## Finding the pressure that gives HfWO5 (Pmn2_1) a chosen density

The aim is to find the pressure at which the density of HfWO5 (Pmn2_1) reaches 7.8 g/cm³, within 0.1 g/cm³. Calculations with PET-MAD-S 1.6 in UPET 0.3.1 are used to answer this. The choice is limited to 0, 2.5, 5 and 10 GPa, because runs were possible only at these settings.

The search begins at 2.5 GPa, and the result there is 7.5 g/cm³.

Up to this point the value was too low. It is known that pressure raises the density, so the search moved to 10 GPa and obtained 7.8 g/cm³.

The difference from the target is within the tolerance, and the search was complete after two runs.